Selection from crystals that contain zinc by shear modulus

Using MACE-MPA-0+D3(BJ) in MACE, we calculate the shear modulus of 13 crystals that contain zinc in sequence until one reaches 30.92 GPa within 3.00 GPa.

Previous calculations provide the following values of volume per atom for the candidates:

```
candidate,structure,volume per atom (Å³)
Mg2Zn4Te3Se3,P3m1,26.84
Zn2Be3Cd2S7,R3m,18.44
ZnCdGeO4,Pmma,11.99
ZnSnTe2,R3m,31.59
MgZnCd2Te4,Cm,33.02
ZnBeHgTe3,Cm,28.14
TiZnO3,C2/m,11.48
Sc2ZnSnO6,P-6m2,12.27
HfZnO3,R3c,11.71
MgZn3CdO5,R3m,12.89
MgZn3CdSe5,R3m,24.60
Na2ZnSnO4,C222_1,15.02
ScZn2Al2InO8,C2/m,11.07
```

Guided by earlier results for crystals that contain zinc, in which the shear modulus is mostly lower where the volume per atom is larger, the search proceeds accordingly.

1. Starting with ZnBeHgTe3, we obtain a shear modulus of 20.28 GPa.
2. Too low: the next candidate needs a smaller volume per atom. MgZn3CdSe5, at 24.60 Å³, yields 19.01 GPa.
3. The rule of thumb fails for MgZn3CdSe5, whose result moved away from the target. The volume per atom alone does not decide the outcome. Since the value lies below the target, we choose Zn2Be3Cd2S7, a crystal with a smaller volume per atom (18.44 Å³). It returns 29.59 GPa.

After three runs, this crystal is identified as the one sought.